The task is to find, among 12 crystals of space group R3, one with a transverse speed of sound of 1.7 km/s, to within 0.1 km/s. Each candidate is calculated separately with PET-MAD-S 1.6 in UPET. For all candidates the mean atomic mass is known beforehand. The table below gives it.

| candidate | mean atomic mass (u) |
|---|---|
| Ga2BN3 | 32.05 |
| Pd4Bi4Te3Se | 143.61 |
| Ge7Te6Se | 96.64 |
| Li2NbVO6 | 25.37 |
| Pd4Sb4TeSe3 | 106.44 |
| Ga7As3P4 | 59.77 |
| GeSn6C5 | 70.41 |
| ScAlGa2S6 | 40.37 |
| Sr2Al3Ge3PbH3 | 57.02 |
| SiGe | 50.36 |
| Si3Ge3N8 | 29.59 |
| Hf3Si3N8 | 52.27 |

Within crystals of space group R3, the transverse speed of sound has mostly been lower where the mean atomic mass is higher, according to earlier results. This rule, limited to crystals of space group R3, steers the choice of candidates.

First calculated is GeSn6C5, and the result is 3.2 km/s.

Since the result lies above the target, we turn to a crystal with a higher mean atomic mass. This is Pd4Sb4TeSe3, at 106.44 u, and it gives 1.9 km/s.

The value is too high. A higher mean atomic mass should help, so Pd4Bi4Te3Se (143.61 u) is next. Its result is 1.7 km/s.

This crystal meets the target of 1.7 km/s, and the search stops after three runs.